## Finding the strain along [0001] under uniaxial stress that gives Er2Al3Cu (R-3m) a wanted uniaxial stress

For Er2Al3Cu (R-3m) I look for the strain along [0001] under uniaxial stress that brings the uniaxial stress to 2.1 GPa within 0.2 GPa. The runs are LDA calculations done in VASP. The available settings are limited to -1.6, -0.8, +0.8 and +1.6 %. No other settings can be run.

At -1.6 % the result is -2.0 GPa.

With the value too low at this point, I use the fact that more stretching needs more tensile stress. Accordingly I run +0.8 % next, which gives 1.0 GPa.

The linear estimate through the last two points is +1.68 %. Taking the nearest available setting, +1.6 %, I obtain 2.0 GPa.

With this value inside the tolerance, the search is complete after three runs.